Searching among films that contain zinc for a wanted band gap

Using PBEsol in GPAW, we calculate the band gap of 15 films that contain zinc one by one until a value of 0.519 eV, within 0.070 eV, turns up. From earlier calculations, the mean nearest-neighbour distance of each candidate is already known:

| candidate | crystal structure | film | mean nearest-neighbour distance (Å) |
|---|---|---|---|
| ZnCdSe2(010) | Cm | 4.1 Å | 2.418 |
| LiZn(110) | CsCl type | 17.2 Å | 2.649 |
| MgZnPb2(100) | – | 11 Å, Zn at the surface | 3.055 |
| ZnTe(10-10) | P6_3mc | 12.4 Å | 2.552 |
| HfTiZn(001) | – | 11 Å, Hf at the surface | 2.772 |
| ZnSiN2(11-20) | R3m | 7.7 Å | 1.764 |
| TiZn(110) | CsCl type | 13.2 Å | 2.682 |
| ZnCd3Se2S2(010) | Cm | 8.3 Å | 2.418 |
| BaZn2P2(101) | I4/mmm | 3.8 Å | 2.482 |
| NaZnAs(100) | P4/nmm | 10.3 Å | 2.663 |
| MgZn2(001) | C2/c | 12.1 Å | 2.720 |
| ZnS(10-10) | P6_3mc | 4.4 Å | 2.178 |
| Li4Zn3Cd(111) | – | 14 Å, Cd at the surface | 2.606 |
| ZnCd2Te2Se(010) | Imm2 | 8.8 Å | 2.612 |
| ZnGeN2(11-20) | R3m | 9.6 Å | 1.858 |

We choose candidates with one rule in mind: in earlier results for films that contain zinc, those with a larger mean nearest-neighbour distance mostly had a smaller band gap. We start with NaZnAs(100). Its band gap comes out as 0.182 eV. The result is below the target, which points to a crystal with a smaller mean nearest-neighbour distance. For BaZn2P2(101), with a mean nearest-neighbour distance of 2.482 Å, the value obtained is 0.684 eV. From the last two results, a linear estimate places the target at a mean nearest-neighbour distance of about 2.541 Å. Among the candidates left, ZnTe(10-10) with 2.552 Å is nearest. It gives 0.475 eV. This is the crystal we were looking for, so the search ends here.